**Adjustment of strain along [001] under uniaxial stress to set the mean nearest-neighbour distance of V7Ru (I4/mmm)**

The strain along [001] under uniaxial stress is sought at which V7Ru (I4/mmm) has a mean nearest-neighbour distance of 2.542 Å, with a tolerance of 0.001 Å. Calculations with r2SCAN in the unnamed code decide the question. Calculations are available only at the following settings: -4.5, -3, -1.5 and 0 %.

At 0 % the calculation yields 2.551 Å. The setting −3 % is chosen next, since the value so far is too high and stretching a crystal usually moves its atoms apart. The calculation at −3 % gives 2.542 Å. The tolerance is met, and no further runs are needed. The search took two runs.